This search asks at which share of As replaced by P HfNi4As2 (P4_2/mnm) reaches a formation energy of -0.63 eV/atom, within 0.01 eV/atom. UPET with PET-OMat-S supplies the values. Only the settings 0, 25, 50, 75 and 100 % are available for a run, and the search stays within them.

At 25 %, the first calculation yields -0.56 eV/atom. The value is too high, but one run cannot tell us the direction. So we try 75 % and obtain -0.71 eV/atom. A straight line through the last two runs reaches the target at about 48 %. The nearest available setting is 50 %, and it gives -0.63 eV/atom. The search ends here, since the result matches -0.63 eV/atom within the tolerance.